We want the biaxial strain in the (0001) plane at which Ga2TeS (P-6m2) has a strain normal to the plane of 0.22 %, give or take 0.10 %. The runs below use PBE+D3(BJ) in CP2K 2026.2. For this one, runs can be done at -1.5, -0.75, +0.75 and +1.5 % and nowhere in between.

The run at +1.5 % is the starting point, and it yields -1.42 %.

The value so far is too low. Since a crystal that is stretched in a plane usually gets thinner across it, the next setting to try is -0.75 %, and that gives 0.21 %. That is within the tolerance, so the search stops here.